**Formation energy as a selection criterion within crystals that contain palladium**

This section describes a search among 17 crystals that contain palladium for a formation energy of -0.1871 eV/atom, within a tolerance of 0.0300 eV/atom. Each candidate was calculated in turn with PET-OMat-S as implemented in UPET. For each candidate, the volume per atom is already known from earlier calculations, as listed below.

| candidate | volume per atom (Å³) |
|---|---|
| SrLaPd4Ge4 (Pmmn) | 20.112 |
| Pd4C (Pm-3m) | 14.016 |
| Pd3Si2 (P-6m2) | 15.810 |
| FeCoPd2 (P4/mmm) | 13.548 |
| NiPd2RuSi8 (Cm) | 15.173 |
| Co7Pd2Sn3 (P3m1) | 14.022 |
| PdRuSi4 (R-3m) | 15.659 |
| Mn3Pd (P-6m2) | 12.284 |
| Ni2PdRu2Si10 (R3m) | 14.679 |
| FeNi2Pd (Pmm2) | 12.263 |
| PdRuGe2 (P2_1) | 14.999 |
| NiPd (R-3m) | 13.255 |
| LiPd2Sn (Heusler) | 16.001 |
| Cd3Pd3Sb2 (Pm) | 20.396 |
| SrLaPd4Ge4 (P4/mmm) | 20.144 |
| Mn3NiPdPt (Pmm2) | 14.164 |
| PdSi (P2_13) | 14.515 |

In earlier results for crystals that contain palladium, the volume per atom and the formation energy mostly move in opposite directions, so that a larger volume per atom goes with a lower formation energy. We use this to pick candidates.

The search begins with NiPd2RuSi8. Its formation energy is -0.2914 eV/atom.

Too low a value calls for a smaller volume per atom. The next candidate is Mn3NiPdPt, at 14.164 Å³, and it gives -0.1966 eV/atom.

This crystal is the one we were looking for, and the search ends here.